For Sc3AlN4 (P4/mmm), the question is which strain along [110] under uniaxial stress gives a density of 4.341 g/cm³, to within 0.006 g/cm³. It is answered with PBEsol calculations in Quantum ESPRESSO 7.5. Only the following settings can be calculated: -2.4, -1.2, 0, +1.2 and +2.4 %.

Starting at 0 % gives 4.287 g/cm³.
The value so far is too low. Since stretching a crystal usually lowers its density, the next setting is −1.2 %, which gives 4.316 g/cm³.
By a linear estimate the target lies at about −2.2 %. The nearest setting is −2.4 %, and it returns 4.345 g/cm³.
That meets the target of 4.341 g/cm³ within the tolerance, and the search stops after three runs.